We used VASP with PBEsol to work out which pressure gave KNbO3 (R3m) a basal-plane lattice thermal conductivity at 300 K of 9.90 W/(m K), allowing 0.08 W/(m K) either way. Only the settings 0, 2, 4 and 6 GPa are admissible for the calculations.

At 0 GPa, the starting point, the calculation gave 8.27 W/(m K).
That first run, at the outermost setting, gave a value that was too low. Nothing lay past it, so we went the other way to 2 GPa, and the result was 8.82 W/(m K).
A straight line through the last two runs reached the target at about 5.9 GPa. The nearest setting available was 6 GPa, and it gave 9.86 W/(m K).
So we had hit the target within the tolerance and stopped.